Among 11 films with (11-20) faces that contain antimony, I wanted to find one with an ionisation energy of 4.907 eV, allowing 0.040 eV. Rather than calculating all of them, I computed the ionisation energy with WC in GPAW for one candidate after another. The geometries come from an earlier relaxation with PBEsol. From earlier calculations, the band gap of each candidate is already known. I list these values in the following table.

| candidate | crystal structure | film | band gap (eV) |
|---|---|---|---|
| GaBSb2(11-20) | R3m | 8.0 Å | 0.37 |
| Ga4SbAsN2(11-20) | – | 7 Å, Sb at the surface | 0.57 |
| SrCd2Sb2(11-20) | – | 9 Å, Sb at the surface | 0.68 |
| AlSb(11-20) | wurtzite | 13.1 Å | 1.07 |
| BiSb(11-20) | R3m | 6.7 Å | 0.19 |
| GaInSb2(11-20) | P3m1 | 4.5 Å | 1.32 |
| Al2SbP(11-20) | R3m | 4.1 Å | 1.85 |
| In3SbPN(11-20) | P3m1 | 4.0 Å | 1.49 |
| GaBSbAs(11-20) | R3m | 7.7 Å | 0.56 |
| GaInBiSb(11-20) | R3m | 9.1 Å | 0.43 |
| SrCd2SbAs(11-20) | – | 9 Å, As at the surface | 0.45 |

Among films with (11-20) faces that contain antimony, a larger band gap has mostly gone together with a higher ionisation energy in earlier results, and I let this guide my choice.

For Ga4SbAsN2(11-20), the first candidate, I obtain 4.639 eV.

This is too low, so I turned to a crystal with a larger band gap: SrCd2Sb2(11-20), whose band gap is 0.68 eV. It gives 3.963 eV.

With SrCd2Sb2(11-20) the value went the wrong way, against the expected tendency. Clearly the band gap does not settle the matter alone, and the search goes on. Since the value falls short of the target, the next candidate should have a larger band gap. I chose Al2SbP(11-20) (1.85 eV) and obtained 5.424 eV.

On a linear estimate, the target corresponds to a band gap of about 1.44 eV. Among the candidates not yet tried, In3SbPN(11-20) is closest with 1.49 eV. Its result is 5.007 eV.

A straight line through the last two results puts the target at a band gap of about 1.40 eV. Of the remaining candidates, GaInSb2(11-20) comes nearest, at 1.32 eV, and it gives 4.933 eV.

The search is over: this is the crystal that meets the target of 4.907 eV.